Search for the pressure at which ZrHfPb2O6 (P4/mmm) reaches a target lattice parameter a

This section describes a search for the pressure that brings the lattice parameter a of ZrHfPb2O6 (P4/mmm) to 5.8069 Å, with a tolerance of 0.0050 Å. All runs use PBE in Quantum ESPRESSO. Runs are possible at the following settings only: 0, 3, 6 and 9 GPa.

The search is started at 0 GPa, where 5.9041 Å is found. The value obtained so far is too high. Since pressure usually shortens the lattice parameters, the next run is made with 6 GPa, which gives 5.8361 Å. The last two runs are joined by a straight line, which meets the target at roughly 8.6 GPa. A run at 9 GPa, the nearest available setting, yields 5.8057 Å. The target is thereby met within the tolerance, so no further runs are made.